For PdS (NiAs type), the biaxial strain in the (0001) plane is varied until the maximum zone-centre phonon frequency without LO shift is within 1 cm⁻¹ of 238 cm⁻¹. The runs use LDA in SIESTA. The available settings are limited to -2, -1, 0, +1 and +2 %.

Starting at 0 %, the result is 243 cm⁻¹.

This is above the target, and one run does not show which direction lowers it, so a second run is made at -1 %. It gives 246 cm⁻¹.

Fitting a straight line to the last two results puts the target near +1.7 %. The run is made at +2 %, the nearest available setting, giving 233 cm⁻¹.

From a straight line through the two latest points, the target lies at about +0.8 %. At +1 %, the nearest setting, the result is 238 cm⁻¹.

This meets the target within the tolerance. The search ends after four runs.